Sought: a crystal among 14 crystals that contain platinum with a mean nearest-neighbour distance of 2.404 Å, to within 0.020 Å. Calculations use r2SCAN in GPAW, one candidate after another.

Already available for each candidate is its mean atomic mass, as follows.

| candidate | structure | mean atomic mass (u) |
|---|---|---|
| LiPt | CsCl type | 101 |
| LiAl2Pt | Heusler | 64 |
| Al3CuPt | P-3m1 | 68 |
| PtWMo2 | Amm2 | 143 |
| Ni4Pt3SiGe3 | P3m1 | 97 |
| Al2CuPt2 | P3m1 | 102 |
| Al8Cu2PtRu | C222 | 53 |
| BaPt2 | cubic Laves | 176 |
| Na2PtI6 | Fm-3m | 111 |
| GaPt2 | P-62m | 153 |
| PdPtTe4 | P2_1/c | 135 |
| LaGa2Pt3 | P6/mmm | 144 |
| Pt2Mo | Immm | 162 |
| SrPt2PbO6 | P-6m2 | 78 |

Within crystals that contain platinum, mean atomic mass and mean nearest-neighbour distance mostly rise together in earlier results, with a higher mean atomic mass giving a larger mean nearest-neighbour distance. This guides which candidate comes next. Calculated first, PdPtTe4 gives a mean nearest-neighbour distance of 2.729 Å. That lies above the target. Choosing a lower mean atomic mass leads to SrPt2PbO6, at 78 u, which gives 2.165 Å. A linear estimate puts the target near a mean atomic mass of 102 u, so Al2CuPt2, the nearest remaining at 102 u, comes next. The result is 2.494 Å. By a straight line through the last two results, the target lies at a mean atomic mass of roughly 95 u. Next is Ni4Pt3SiGe3 (97 u), with a result of 2.402 Å. It is therefore the crystal that was sought, and no further candidates need checking.